## Setting the mean nearest-neighbour distance of AlAs (rock salt): a search over share of Al replaced by Ga

Search over share of Al replaced by Ga for AlAs (rock salt). Goal: mean nearest-neighbour distance 2.6523 Å ± 0.0020 Å. Each run uses PET-OMAD-S in UPET 0.3.1. The available settings are limited to 0, 25, 50, 75 and 100 %.

The first run, at 50 %, gives 2.6362 Å.

The result falls short of the target, but one point does not fix the direction. Second run at 0 %: 2.6212 Å.

The value moved away from the target, so the next run is on the other side, at 75 %. It gives 2.6456 Å.

The last two runs, joined by a straight line, put the target near 96 %. The run at 100 %, the closest setting available, gives 2.6533 Å.

This is within tolerance. The search ends.